The aim is to find the number of layers that brings the ionisation energy of LuYCl6 (C2) to 9.324 eV, within a tolerance of 0.009 eV. The calculations are carried out with HSE06@PBE in GPAW. The geometries were not relaxed in these calculations but taken from an earlier relaxation with PBE+D3(BJ). The accessible settings are limited to 1, 2, 3 and 4 layers, and the answer is therefore confined to these values.

The initial run at 2 layers returned 9.256 eV. As the value is too low and the direction is not yet known, a second point was calculated at 3 layers. The result was 9.189 eV.

That step increased the distance to the target. The search was therefore continued on the other side, at 1 layer, giving 9.330 eV. The result agrees with the target of 9.324 eV within the tolerance, so no further runs are needed. The search took three runs.